At which biaxial strain in the (10-10) plane does the density of NbN (WC type) come to 8.31 g/cm³, within 0.01 g/cm³? This is determined here with PBE calculations carried out in VASP 6.6.1. For this question, the available settings are -2.4, -1.6, -0.8 and 0 %. Runs at any setting in between cannot be made.

The first calculation, at 0 %, gives 8.12 g/cm³.

Stretching a crystal usually lowers its density, as is known from physics. With the current value too low, this fixes the side on which the next setting lies, and −1.6 % was therefore run. Its result was 8.31 g/cm³.

The value now agrees with the target of 8.31 g/cm³ within the tolerance, and the search is complete after two runs.